**A target electron affinity among films that contain selenium**

Which of 12 films that contain selenium has an electron affinity of 4.11 eV, within 0.04 eV, is settled here by calculating the candidates one after another with PBE+D3(BJ) in VASP 6.6.1. The crystal structures had been relaxed beforehand with PBE.

Values of the band gap, known from earlier calculations, are collected below for all candidates.

| candidate | crystal structure | film | band gap (eV) |
|---|---|---|---|
| ZnHgTeSe(11-20) | R3m | 8.8 Å | 1.046 |
| Si4SeO7(110) | – | 12 Å, Se at the surface | 2.669 |
| SnSeS(110) | Imma | 13.5 Å | 0.480 |
| MgCdSe2(11-20) | P3m1 | 8.6 Å | 2.060 |
| ZnIn2Se4(101) | I-42m | 15.7 Å | 0.886 |
| CdSe(110) | zinc blende | 8.8 Å | 1.348 |
| HgSe(110) | zinc blende | 6.6 Å | 0.664 |
| Cd2SeS(11-20) | P3m1 | 6.4 Å | 1.834 |
| ZnHgSe2(11-20) | R3m | 8.5 Å | 1.030 |
| ZnSe2(110) | Pa-3 | 9.0 Å | 0.861 |
| Zn5Se3S2(100) | I-4m2 | 8.0 Å | 1.973 |
| AlAgSeS(010) | Cc | 12.5 Å | 1.685 |

Earlier results for films that contain selenium show that those with a larger band gap mostly have a smaller electron affinity. This guides the choice among the candidates. First, HgSe(110) is calculated, giving an electron affinity of 4.68 eV. With the value too high, CdSe(110) follows, having a larger band gap of 1.348 eV. It gives 4.39 eV. A straight line through the last two results puts the target at a band gap of about 2.008 eV. Of the candidates left, Zn5Se3S2(100) comes nearest at 1.973 eV, and it gives 3.81 eV. Drawing a straight line through the last two results places the target near a band gap of 1.650 eV. The closest remaining candidate is AlAgSeS(010), with 1.685 eV, which yields 4.09 eV. Here the tolerance is met, and this crystal is the one that was looked for.